# Tuning the volume per atom of VMoSe3S (P3m1) through the pressure

For VMoSe3S (P3m1), we search for the pressure that gives a volume per atom of 18.462 Å³, within 0.050 Å³, using PBE+D3(BJ) as implemented in VASP. We compute this quantity only at 0, 1, 2 and 3 GPa.

A first calculation at 0 GPa gives 18.826 Å³.

So far the value is too high. The known trend that pressure lowers the volume per atom points toward 1 GPa, and the run there produces 18.452 Å³. We reach the target at 1 GPa, where the calculation gives 18.452 Å³.